The aim of this search is to find the pressure at which the density of CdPbTe2 (I4/mcm) reaches 8.1 g/cm³, within 0.1 g/cm³. Each run is an r2SCAN calculation in VASP 6.6.1. Only the settings 0, 1.5, 3 and 4.5 GPa can be computed.

At 0 GPa, the first calculation gives 7.8 g/cm³. The current result is too low. Since pressure raises the density, the next setting is chosen on the side that corrects this, which is 1.5 GPa. It gives 8.1 g/cm³. The search is complete after two runs, because this value is within the tolerance.